**Going through crystals that contain sulfur to hit a chosen formation energy**

Which of these 12 crystals that contain sulfur has a formation energy of -1.18 eV/atom, within 0.02 eV/atom? We find out by calculating formation energy for one candidate after another with PBE+D3(BJ) in Quantum ESPRESSO. The table below gives the mean atomic mass for all candidates, known in advance.

| candidate | structure | mean atomic mass (u) |
|---|---|---|
| In2SeS | Cm | 85.2 |
| GaInSeS | Cm | 73.9 |
| SiS2 | CdI2 type | 30.7 |
| GaInSeS | P-3m1 | 73.9 |
| In4Se3S | C2/m | 91.0 |
| ZnS | P3m1 | 48.7 |
| AgSO3F | C2/m | 34.5 |
| Ga8Te3Se3S2 | Pm | 77.6 |
| HgS | P3_221 | 116.3 |
| Au2Hg6SO3 | Pmm2 | 139.8 |
| HgS | rock salt | 116.3 |
| ZnCdSeS | R3m | 72.2 |

Here's a helpful pattern: among crystals that contain sulfur, the mean atomic mass and the formation energy tend to rise together. A higher mean atomic mass mostly means a higher formation energy.

1. Starting with HgS (P3_221), the result is -0.24 eV/atom.
2. Too high. Next is AgSO3F, whose mean atomic mass is lower at 34.5 u, and it gives -1.17 eV/atom.

So the search stops here: this crystal is the one, found after two runs.